This search asks which biaxial strain in the (0001) plane gives GaIn3Se2S2 (R3m) a mean nearest-neighbour distance of 2.5480 Å, to within 0.0007 Å. Each step is a PBE+D3(BJ) calculation in VASP 6.6.1. Only the settings -1.5, -1, -0.5 and 0 % are available for calculation.

We start at 0 % and obtain 2.5536 Å. The value so far is too high. Since stretching a crystal usually moves its atoms apart, the next run moves to -0.5 %, which gives 2.5484 Å. This result lies close enough to the target of 2.5480 Å, and the search ends after two runs.